A maximum zone-centre phonon frequency without LO shift of 436.7 cm⁻¹, within 0.8 cm⁻¹, was sought for SiGe (zinc blende) by varying the biaxial strain in the (110) plane. All runs were performed with Tersoff in LAMMPS 22 Jul 2025. Runs are restricted to the settings 0, +1.2, +2.4 and +3.6 %.

Initially, a value of 446.6 cm⁻¹ was obtained at 0 %.

With the first run placed at the end of the range and its value found to be too high, the settings on one side were excluded. The calculation at +2.4 % followed and gave 437.0 cm⁻¹. As this falls within the tolerance, no further settings were examined.